This search looks among 11 crystals of 5 elements for one with a band gap of 3.35 eV, within 0.10 eV. Candidates are calculated one by one with PBEsol in GPAW. All structures come from an earlier relaxation with PBE. All candidates have a known mean atomic mass. The table gives these values.

```
candidate               mean atomic mass (u)
SrZrTiPbO6 (Pmm2)                      52.99
LaScTaNbO8 (I-4)                       48.81
YMn6SiGe2Sn3 (P-6m2)                   72.92
BaSr2Hf4PbO12 (I4/mmm)                 71.29
AlGaIn2As2N2 (Pm)                      63.03
CsRbCa2Y2Te6 (Amm2)                   103.50
Al3In3Bi3AsP2 (Cm)                     99.10
ZrHfTiSiO8 (I-4m2)                     39.47
BaTeCNCl (P2_1/m)                      65.28
YTaSiGeO8 (I-4m2)                      41.55
AlGa2InSb2As2 (Cm)                     84.33
```

Earlier results for crystals of 5 elements show a trend. Those with a higher mean atomic mass mostly have a smaller band gap. We use this to guide the choice. The search begins with SrZrTiPbO6. Its band gap is 2.33 eV. This is under the target. Next is ZrHfTiSiO8, with a lower mean atomic mass of 39.47 u. The result is 3.64 eV. A linear estimate from the last two results gives a mean atomic mass of about 42.46 u. The closest remaining candidate is YTaSiGeO8, at 41.55 u. It gives 3.30 eV. This crystal is the one we looked for. The search ends here.